The aim here is to find the pressure at which TaVSe5 (Pm) attains a volume per atom of 20.26 Å³, to within 0.30 Å³. The answer comes from calculations with PBE+D3(BJ), run in VASP. Calculations are available only at the following settings: 0, 1.5, 3 and 6 GPa.

The first run, at 3 GPa, gives 22.58 Å³. It is well established that pressure lowers the volume per atom. As the current result was too high, the setting 6 GPa was the sensible next choice, and it returned 20.29 Å³. This meets the target within the tolerance, and two runs were needed in all.